### Matching a target band gap across crystals of four elements

Among 13 crystals of four elements, we look for one with a band gap of 1.9 eV within 0.1 eV. PBE calculations in SIESTA handle one candidate after the other. The table below shows the formation energy of each candidate, as found in earlier calculations.

```
candidate           formation energy (eV/atom)
Li3PSe2S2 (Fmm2)                       −0.9045
Cu2PbP2Cl2 (Fmm2)                      −0.2221
Zn2Al3InO8 (R-3m)                      −2.2869
KLaPdO3 (C2/m)                         −2.0551
ZnPbTeSe (P3m1)                        −0.3536
SrCaTi2O6 (Fm-3m)                      −3.2543
In4BAs4P (I4mm)                         0.1906
Mg3Zn2CdSe6 (P3m1)                     −0.9501
SrLaSn2O6 (R32)                        −2.2671
BaSrHf2O6 (P4/mmm)                     −3.5312
ScAl2BSb4 (P3m1)                        0.0631
ScAl2Ga2N5 (P1)                        −0.9776
InCuAu2Bi (P3m1)                        0.0442
```

Among crystals of four elements, a higher formation energy mostly goes with a smaller band gap, according to earlier results. The search uses this to pick candidates. We start with Cu2PbP2Cl2, whose band gap comes out as 0.0 eV. That is too low, so the next candidate has a lower formation energy: SrLaSn2O6, at −2.2671 eV/atom. It gives 0.0 eV. To raise the value, the next candidate is SrCaTi2O6, with a lower formation energy of −3.2543 eV/atom. It gives 1.8 eV. With this result inside the tolerance, the search is complete.